I wanted to find the share of Sn replaced by Zr at which SnO2 (Pa-3) has a lattice parameter a of 5.124 Å (tolerance 0.005 Å), so I ran UPET with PET-OMAD-S at several settings. Any run I do has to be at one of 0, 25, 50 and 75 %, as no other settings are possible.

At 50 %, the first result was 5.150 Å.

That is too high, and from one run I couldn't tell which way to go, so I tried 75 % next. It gave 5.160 Å.

That moved away from the target. I switched to 25 %, on the other side, and got 5.135 Å.

The last two runs, joined by a straight line, point to about 3 %. I went with 0 %, the closest I could do, which gave 5.110 Å.

I could not find a setting within the tolerance. The target, 5.124 Å, lies between what I got for 0 % and for 25 %, which are next to each other in the list. 25 % is closer, with 5.135 Å, and linear interpolation suggests the target would be reached near 14 %.